Strain along [010] under uniaxial stress as a control of the uniaxial stress in ZrHf2Te3Se3 (Cm)

We determine the strain along [010] under uniaxial stress at which the uniaxial stress of ZrHf2Te3Se3 (Cm) reaches 0.69 GPa, within 0.10 GPa, using PBE+D3(BJ) calculations in VASP. Calculations are available only at -2, -1, +1 and +2 %.

Starting at -1 %, we obtain -0.76 GPa.

It is known that more stretching needs more tensile stress. As the result was too low, the search moved to +1 % and obtained 0.73 GPa.

This value falls within the tolerance, and no further runs are needed.